## Finding the right pressure for a target density of Cd4SnTe2S3 (I4mm)

Using PBE in the unnamed plane-wave code, we search for the pressure that gives Cd4SnTe2S3 (I4mm) a density of 6.12 g/cm³, within a tolerance of 0.01 g/cm³. Calculations can be done at 0, 0.5, 1 and 1.5 GPa and at no other settings.

At 0 GPa, the first result is 6.05 g/cm³. So far the result is too low. We know that pressure raises the density. That points us to 1 GPa, and this run gives 6.18 g/cm³.

A linear estimate from the last two points puts the target near 0.54 GPa, so we run at 0.5 GPa, the closest setting, and get 6.12 g/cm³. That meets the target, so we stop after three runs.

Putting it all together, the runs appear below in the sequence they were carried out.

| pressure (GPa) | density (g/cm³) |
|---|---|
| 0 | 6.05 |
| 1 | 6.18 |
| 0.5 | 6.12 |